We want to find, among 12 crystals of space group C2/m that contain oxygen, one whose band gap is 1.8 eV to within 0.1 eV. Each candidate is calculated in turn with PBE+D3(BJ) in CP2K 2026.2. Earlier calculations give the mean nearest-neighbour distance for every candidate, as listed in the following table.

| candidate | mean nearest-neighbour distance (Å) |
|---|---|
| ZnGeO3 | 1.874 |
| LiPH2O2 | 1.541 |
| Bi4SbBrO4 | 2.526 |
| Mg2As2O7 | 1.779 |
| Bi4PBrO4 | 2.442 |
| Bi4AsBrO4 | 2.470 |
| Li2CdGeO4 | 2.000 |
| In2Si2O7 | 1.729 |
| Lu2AlGaO6 | 1.988 |
| Zn2Sn3O8 | 2.054 |
| Li2ZnGeO4 | 1.985 |
| CdCu2SnO4 | 1.940 |

Since earlier results for crystals of space group C2/m that contain oxygen show that a larger mean nearest-neighbour distance mostly goes with a smaller band gap, this trend serves as a guide in the search.

The first candidate is LiPH2O2, and its band gap comes out as 5.3 eV. The result is too high. Following the rule of thumb, we pick Li2CdGeO4, which has a larger mean nearest-neighbour distance of 2.000 Å, and obtain 1.9 eV. This is the crystal that was sought, so the search ends here.